## Searching crystals of four elements for a wanted elastic constant C13

We have 11 crystals of four elements. We want one with an elastic constant C13 of 88 GPa, give or take 6 GPa. Each candidate is calculated in turn, using SevenNet-l3i5 in SevenNet.

From earlier calculations, we have the following values of volume per atom.

| candidate | structure | volume per atom (Å³) |
|---|---|---|
| InNiAg2Au | R3m | 17.677 |
| SrZrAl2O6 | P4/mmm | 10.320 |
| ZrHfTiN3 | P3m1 | 11.233 |
| TaNbW5Mo | R3m | 16.523 |
| Cr2FeRuN | P4/mmm | 10.946 |
| InCdSbSe | R3m | 33.636 |
| LaTaSe2O2 | R-3m | 18.964 |
| MgCdPb2As4 | I-4 | 30.508 |
| LuYSc2O6 | P3m1 | 12.332 |
| Sr2TaRuO6 | P4/mmm | 13.096 |
| LaLuSO2 | P3m1 | 21.555 |

Among crystals of four elements, a larger volume per atom mostly goes with a lower elastic constant C13. This guides our choice.

First up: SrZrAl2O6. We get an elastic constant C13 of 114 GPa.

Too high, so the next pick has a larger volume per atom. That is Sr2TaRuO6, at 13.096 Å³, and it comes out at 105 GPa.

A linear estimate gives a volume per atom of about 18.340 Å³. We choose LaTaSe2O2, whose volume per atom of 18.964 Å³ is the closest remaining. The calculation gives 90 GPa.

So this is the crystal that matches the target of 88 GPa. The search ends.